Selection of a crystal from crystals of space group R3m by its effective hole mass

Among 9 crystals of space group R3m, one with an effective hole mass of 0.230 mₑ is sought. The tolerance is 0.020 mₑ. Calculations use rSCAN in GPAW 26.7.0 and cover one candidate per run. Before these calculations, all structures were relaxed with PBEsol. The following table gives the band gap of the candidates. These values come from earlier calculations.

| candidate | band gap (eV) |
|---|---|
| Sb3AsS3 | 1.701 |
| ZrSiC2 | 1.235 |
| GaAlN2 | 3.361 |
| Bi3AsS3 | 1.257 |
| ScInN2 | 1.645 |
| ScGaN2 | 2.677 |
| AlBSbAs | 0.906 |
| Tl3AsS3 | 0.989 |
| InAlN2 | 1.243 |

Earlier results for crystals of space group R3m show a trend. Those with a larger band gap mostly have a larger effective hole mass. This guides the choice of candidates.

The search starts with ScInN2. The calculated effective hole mass is 0.931 mₑ. The last result is too high. A crystal with a smaller band gap is next. This is AlBSbAs, with a band gap of 0.906 eV. It gives 0.219 mₑ. Its value meets the target of 0.230 mₑ within the tolerance. The search stops with this crystal.